Solution: tuning the density of La2CuO4 (I4/mmm) through the strain along [110] under uniaxial stress

I search for the strain along [110] under uniaxial stress at which the density of La2CuO4 (I4/mmm) comes to 6.56 g/cm³, accepting a deviation of 0.01 g/cm³. Each run is a PET-OMat-S calculation in UPET. For the calculations, I am limited to 0, +1.2, +2.4 and +3.6 %.

A first run at +3.6 % yields 6.47 g/cm³.

The result is too low. I know that stretching a crystal usually lowers its density, so the next setting is +1.2 %. It gives 6.56 g/cm³.

This is within the tolerance, so the search ends here after two runs.